Calculations at the PBEsol level in GPAW were used to locate the strain along [110] under uniaxial stress at which SrSnBi2 (I4/mmm) attains a uniaxial stress of 0.315 GPa, to within 0.070 GPa. Runs can be carried out only at -1.6, -0.8, +0.8 and +1.6 %, with no intermediate settings.

The search starts at -0.8 % with a result of -0.402 GPa. With the current value too low, the choice of the next setting follows from the fact that more stretching needs more tensile stress. Accordingly, +1.6 % is calculated next and yields 0.551 GPa.

From a straight line through the last two points, the target should lie at roughly +1.01 %. The run at +0.8 %, the nearest setting available, yields 0.295 GPa. The value is within the tolerance, which ends the search.